# Selecting from films with (010) faces by ionisation energy

The goal is an ionisation energy of 4.596 eV, within 0.100 eV. We test 10 films with (010) faces one by one, using HSE06@PBE in GPAW. All geometries had been optimized with PBEsol before this work.

Earlier calculations provide the following values of band gap.

\begin{tabular}{lrrr}
\hline
candidate & crystal structure & film & band gap (eV) \\
\hline
Ge4Te2SeS(010) & Cm & 8.0 Å & 1.052 \\
Al2In3SbP4(010) & Cm & 4.1 Å & 2.289 \\
AlGa4As4P(010) & Cm & 4.0 Å & 2.376 \\
BaSnS2(010) & P2\_1/c & 18.0 Å & 2.349 \\
PbCO3(010) & Pnma & 7.7 Å & 5.133 \\
Ga2SiGeO7(010) & Cm & 8.2 Å & 4.645 \\
Pb5SeS4(010) & Immm & 5.9 Å & 1.983 \\
BaSeO3(010) & P2\_1/m & 8.5 Å & 5.050 \\
GeSnS2(010) & Cm & 5.9 Å & 0.839 \\
Ga2AsP(010) & Cm & 17.6 Å & 1.813 \\
\hline
\end{tabular}

The choice follows a trend from earlier results for films with (010) faces: where the band gap is larger, the ionisation energy is mostly higher.

1. First, Al2In3SbP4(010): the ionisation energy is 5.903 eV.
2. Since the value is too high, we try Ge4Te2SeS(010). Its band gap of 1.052 eV is smaller. The result is 4.889 eV.
3. Too high, so a crystal with a smaller band gap is tried: GeSnS2(010), at 0.839 eV, which gives 4.575 eV.

It meets the target within the tolerance. The search ends after three runs.